The question is which of 12 crystals that contain titanium has an elastic constant C33 equal to 192 GPa to within 20 GPa. Candidates are calculated one after another with PET-OMAD-S, using UPET. For each candidate, the mean nearest-neighbour distance from earlier calculations is as follows.

```
candidate            mean nearest-neighbour distance (Å)
TiNb2N3 (P-6m2)                                   2.1808
Ti2NbN2 (R3m)                                     2.1047
Mg2ZrTiS6 (R3)                                    2.4507
TiZnN2 (P3m1)                                     1.9725
Ti2Ge2SeS (P4mm)                                  2.5911
TiMoN2 (P4/mmm)                                   2.1227
TiTaCN (P3m1)                                     2.1873
HfTiN2 (P-6m2)                                    2.1664
Ti2Ag (I4/mmm)                                    2.8039
ZrHfTi2Nb2N6 (P3m1)                               2.1671
HfTi3CN3 (R3m)                                    2.1390
TiIn (P4/mmm)                                     2.9567
```

Among crystals that contain titanium, a larger mean nearest-neighbour distance has mostly gone with a lower elastic constant C33 in earlier results. The next candidate is chosen on this basis. Candidate 1: HfTi3CN3. Calculated elastic constant C33: 436 GPa. To lower the result, Ti2Ge2SeS is chosen, whose mean nearest-neighbour distance is larger (2.5911 Å). Its value is 202 GPa. This crystal is the one sought, and the search ends.